# Mean nearest-neighbour distance of ReMoP2Cl2 (P-6m2) as a function of pressure

The target is a mean nearest-neighbour distance of 2.489 Å ± 0.001 Å for ReMoP2Cl2 (P-6m2). The required pressure is found from PBE+D3(BJ) runs in VASP 6.6.1. Calculations are available only at 0, 1, 2, 3 and 4 GPa.

We begin at 0 GPa and obtain 2.501 Å. With the value too high, the next step follows from physics: pressure usually brings the atoms closer together. Hence 2 GPa, giving 2.493 Å.

The last two results, joined by a straight line, meet the target near 3.0 GPa. At 3 GPa, the closest available setting, the value is 2.489 Å. With this result within tolerance, the search for 2.489 Å ends.